The target was a band gap of 3.102 eV, within 0.030 eV, for LiCuCl2 (R-3m), to be reached by choosing the pressure. The calculations were done with r2SCAN+D3(BJ) in the unnamed plane-wave code. Only 0, 3, 6, 9 and 12 GPa were available as settings for the runs.

The first run, at 9 GPa, gave 3.230 eV. Since the result was too high and a single run did not show the direction, 3 GPa was tried next. The value there was 2.857 eV.

A straight line through the last two runs reached the target at about 6.9 GPa. The nearest available setting was 6 GPa, which gave 3.096 eV. That value was close enough to 3.102 eV, and the search stopped there, having taken three runs.